# Search over strain along [0001] under uniaxial stress for a chosen mean nearest-neighbour distance of CoPd (WC type)

A mean nearest-neighbour distance of 2.6414 Å, within 0.0020 Å, is targeted for CoPd (WC type) by varying the strain along [0001] under uniaxial stress. All runs were made in VASP 6.6.1 with r2SCAN. Apart from -1.5, -0.75, 0, +0.75 and +1.5 %, no settings are accessible to the runs.

At 0 %, a value of 2.6202 Å is obtained. The value so far is too low. Since stretching a crystal usually moves its atoms apart, the next run uses +0.75 %, which gives 2.6313 Å. A straight line through the last two runs reaches the target at about +1.43 %. The nearest available setting is +1.5 %, which gives 2.6425 Å. The result is close enough to the target of 2.6414 Å, and three runs were needed in total.

Each of the runs discussed above is collected in the table that follows, ordered as they were run.

| strain (%) | mean nearest-neighbour distance (Å) |
|---|---|
| 0 | 2.6202 |
| 0.75 | 2.6313 |
| 1.5 | 2.6425 |